### Reaching a set film height in Sr2CuI2O2 (single layer) by changing the biaxial strain in its plane

Target: a film height of 6.82 Å for Sr2CuI2O2 (single layer), with a tolerance of 0.01 Å. We vary the biaxial strain in its plane and calculate each case with PBE+D3(BJ) in CP2K. The settings we can actually compute are -1, -0.5, 0, +0.5 and +1 %, and no others.

Run one, at 0 %: 6.85 Å. This is above the target, and one run is not enough to know which way to move. At +1 % the result is 6.78 Å. The linear estimate from the last two runs is about +0.43 %. The nearest setting we can use is +0.5 %: 6.82 Å. This is close enough to 6.82 Å, within the tolerance. The search ends after three runs.